**Finding the strain along [001] under uniaxial stress that gives Al3Ga3As5N (Pm) a wanted transverse strain**

For Al3Ga3As5N (Pm) I look for the strain along [001] under uniaxial stress that brings the transverse strain to -0.493 % within 0.070 %. The runs are PBEsol calculations done in VASP 6.6.1. For this question I am restricted to runs at -2.4, -1.2, +1.2 and +2.4 %.

I start at +1.2 % and obtain -0.343 %. So far the result is too high. It is known that a crystal that is stretched in one direction usually shrinks across it. This points me to +2.4 %, and that run gives -0.692 %. Since the settings +1.2 % and +2.4 % are adjacent and bracket -0.493 % without either coming within the tolerance, no setting satisfies the target. I take +1.2 %, with -0.343 %, as the closest result. Linear interpolation between the two suggests about +1.7 %.